We want a crystal with a maximum zone-centre phonon frequency without LO shift of 269.95 cm⁻¹, give or take 9.00 cm⁻¹, from a set of 8 crystals that contain tin. Each candidate gets its own GFN1-xTB calculation in tblite. We have the volume per atom for all candidates from earlier calculations. They are listed here.

| candidate | volume per atom (Å³) |
|---|---|
| Si2Ge3Sn2C (R3m) | 21.903 |
| Si3Ge3SnC (R3m) | 20.332 |
| Si7Sn (R3) | 20.540 |
| Ge3Sn (P2/m) | 26.106 |
| Si3Ge2Sn (Imm2) | 24.229 |
| Ge5Sn3 (P-43m) | 27.104 |
| Si3Ge6Sn5 (R3m) | 26.689 |
| Si5Sn3 (R3m) | 25.771 |

In earlier results for crystals that contain tin, the maximum zone-centre phonon frequency without LO shift was mostly lower where the volume per atom was larger. This helps decide which candidate to try. For Si2Ge3Sn2C, the first candidate, the calculation gives 500.17 cm⁻¹. The last result sits above the target. Next comes Ge5Sn3, with its larger volume per atom of 27.104 Å³, and it gives 229.70 cm⁻¹. The linear estimate is a volume per atom of about 26.330 Å³. Ge3Sn, whose volume per atom is 26.106 Å³, comes nearest and gives 269.75 cm⁻¹. That matches 269.95 cm⁻¹ within the tolerance, so this is our crystal.